Using PBE in Quantum ESPRESSO, we calculated the density of one candidate at a time, looking among 11 crystals with the rutile structure for a value of 6.8 g/cm³ within 0.2 g/cm³. Before any runs were made, the mean atomic mass of every candidate was available, and the table listed it.

```
candidate  mean atomic mass (u)
WO2                       71.95
RuO2                      44.36
TaO2                      70.98
TiO2                      26.62
BeF2                      15.67
PbO2                      79.73
NbO2                      41.63
ZnF2                      34.46
VO2                       27.65
HfO2                      70.16
ZrO2                      41.07
```

For crystals with the rutile structure, earlier results indicated that a higher mean atomic mass mostly went with a higher density. We used this to choose among the candidates. Starting with HfO2, we found a density of 9.1 g/cm³. The last value exceeded the target, so NbO2, with its lower mean atomic mass of 41.63 u, was calculated next, giving 5.8 g/cm³. According to a straight line through the two latest points, the target corresponded to a mean atomic mass near 50.28 u. We chose RuO2, whose mean atomic mass of 44.36 u came closest, and obtained 6.9 g/cm³. The value was close enough to 6.8 g/cm³, and the search stopped with this crystal.